Finding the strain along [100] under uniaxial stress that gives AlGa2InAs4 (P-4m2) the wanted volume per atom

Question: at which strain along [100] under uniaxial stress does AlGa2InAs4 (P-4m2) reach a volume per atom of 24.89 Å³, to within 0.02 Å³? The answer comes from PW91 calculations run in VASP 6.6.1. We only have calculations at -3.6, -2.4, -1.2 and 0 %, so those are the settings to choose from.

We start at 0 %, which gives 25.04 Å³.

So far the result is too high. We know that stretching a crystal usually gives it more volume, so the search moves to -1.2 %. That run gives 24.88 Å³.

This is close enough to the target of 24.89 Å³, and the search ends after two runs.